Pressure as a route to a target volume per atom in CdSnO2 (P4mm)

Calculations with LDA in SIESTA are used to find at which pressure the volume per atom of CdSnO2 (P4mm) comes to 14.33 Å³, within 0.10 Å³. Runs could be performed at 0, 1.5, 3, 4.5 and 6 GPa and at no other settings.

The first run, at 0 GPa, gives 16.10 Å³.

Here the value was too high, and pressure lowers the volume per atom. The next setting chosen on that basis was 3 GPa, giving 14.83 Å³.

On a straight line through the two latest results, the target falls at about 4.2 GPa, and the run at 4.5 GPa, the nearest available setting, gives 14.38 Å³.

At 4.5 GPa, with 14.38 Å³, the target of 14.33 Å³ is met.